# Looking through crystals that contain aluminium for the right bulk modulus

We had 12 crystals that contain aluminium and wanted one with a bulk modulus of 93.7 GPa, give or take 6.0 GPa. Each candidate took its own MACE-MPA-0+D3(BJ) calculation in MACE, one after the other. Here is the formation energy for each candidate, as known from earlier calculations.

| candidate | structure | formation energy (eV/atom) |
|---|---|---|
| Al6Ga2Te3Se5 | Pm | -0.5051 |
| YAlGaN3 | P2_1 | -1.2639 |
| Al8Te3Se3S2 | P3m1 | -0.5398 |
| AlAs | zinc blende | -0.4263 |
| AlGa5In2O12 | P1 | -2.1337 |
| CaHfAl2O6 | P4/mmm | -3.1531 |
| Al4GaP5 | Imm2 | -0.5477 |
| Al2GaIn2As5 | Cm | -0.2899 |
| AlGa3In2Sb2As4 | Cm | -0.2044 |
| ScAl3O6 | Cm | -3.1245 |
| ScAlBi2O6 | P-6m2 | -2.3512 |
| Al2GeO5 | Pnma | -2.7174 |

Among crystals that contain aluminium, earlier results showed a higher formation energy mostly going with a lower bulk modulus, and that guided which candidate we picked.

We started with AlGa5In2O12, which gave 142.6 GPa.

That was too high, so the next crystal had a higher formation energy. It was YAlGaN3, with -1.2639 eV/atom, and it gave 163.4 GPa.

Against the rule, YAlGaN3 ended up further from the target, a reminder that formation energy was not everything. We carried on. To bring the value down, the next pick had a higher formation energy. It was AlGa3In2Sb2As4, whose formation energy was -0.2044 eV/atom, and the result was 59.2 GPa.

The linear estimate from the last two results gave a formation energy of about -0.5552 eV/atom for the target. Nearest among the rest was Al4GaP5, at -0.5477 eV/atom, with a result of 98.2 GPa.

This was the crystal we wanted, so we stopped there.